Searching cadmium-doped crystals for a target change in volume per atom

I look among 13 cadmium-doped crystals for one with a change in volume per atom of 0.58 % within 0.10 %, calculating each candidate in turn with r2SCAN in the unnamed code. The distance to the site's neighbours of each candidate is known from earlier calculations and is listed below.

| candidate | crystal structure | defect | mean distance to neighbours (Å) |
|---|---|---|---|
| Ba2In2O5 | Ima2 | Cd-doped, cell of 36 atoms | 2.284 |
| MoP2 | Cmc2_1 | Cd-doped, cell of 36 atoms | 2.663 |
| AlGa2SbAs2 | P3m1 | Cd-doped, cell of 24 atoms | 2.640 |
| AgInTe2 | I-42d | Cd-doped, cell of 32 atoms | 2.825 |
| Al3GaIn2As6 | C2/m | Cd-doped, cell of 36 atoms | 2.910 |
| Ge | P6_3/mmc | Cd-doped, cell of 72 atoms | 2.550 |
| LaIrGe | I4_1md | Cd-doped, cell of 30 atoms | 2.607 |
| Al2In2AsP3 | Pmm2 | Cd-doped, cell of 32 atoms | 2.563 |
| LaYAl2O6 | R32 | Cd-doped, cell of 40 atoms | 2.149 |
| LiNb3O8 | Cmcm | Cd-doped, cell of 48 atoms | 2.044 |
| Ti2Al2NiCu2Ir | P-4m2 | Cd-doped, cell of 32 atoms | 2.672 |
| ScAuSn | half-Heusler | Cd-doped, cell of 48 atoms | 2.865 |
| AlCu | C2/m | Cd-doped, cell of 30 atoms | 2.792 |

I chose candidates with this in mind: among cadmium-doped crystals, earlier results show that the change in volume per atom is mostly smaller where the distance to the site's neighbours is larger.

I start with Cd-doped LaYAl2O6, whose change in volume per atom comes out at 4.27 %.

To bring the value down, I pick Cd-doped Al3GaIn2As6, with a larger distance to the site's neighbours (2.910 Å), and get -0.17 %.

The last two results, joined by a straight line, suggest a distance to the site's neighbours of about 2.781 Å. I take Cd-doped AlCu (2.792 Å) as the nearest candidate left and get 1.33 %.

A linear estimate from the last two results points to a distance to the site's neighbours near 2.851 Å. The closest remaining candidate is Cd-doped ScAuSn, at 2.865 Å, which gives 0.55 %.

With this result, the search is complete. This is the crystal I was after.